Using VASP with PBEsol, we search for the pressure at which the lattice parameter b of Al2GaAs3 (Imm2) comes to 12.04 Å within 0.01 Å. The calculations are limited to a fixed set of settings, namely 0, 1.5, 3, 4.5 and 6 GPa.

A first calculation at 6 GPa yields 11.76 Å. So far the value is too low. Since pressure usually shortens the lattice parameters, the next run moves to the side that this points to, with 3 GPa, and gives 11.89 Å. From a linear estimate based on the last two runs, the target lies at about -0.5 GPa. Running at 0 GPa, the nearest available setting, yields 12.04 Å. The result falls within the tolerance, which completes the search in three runs.